Dependence of the volume per atom of Si2GeN4 (Pm) on pressure

The target is a volume per atom of 11.02 Å³ ± 0.01 Å³ for Si2GeN4 (Pm). The pressure is varied, and each setting is evaluated with PET-OMAD-S in UPET. Runs can be carried out at 0, 1.5, 3, 4.5 and 6 GPa and at no other settings.

The first setting tested was 3 GPa, giving 10.95 Å³. It is known that pressure lowers the volume per atom. Because the current value is too low, 1.5 GPa was chosen next, and it yielded 11.02 Å³. With this result inside the tolerance, the search was concluded after two runs.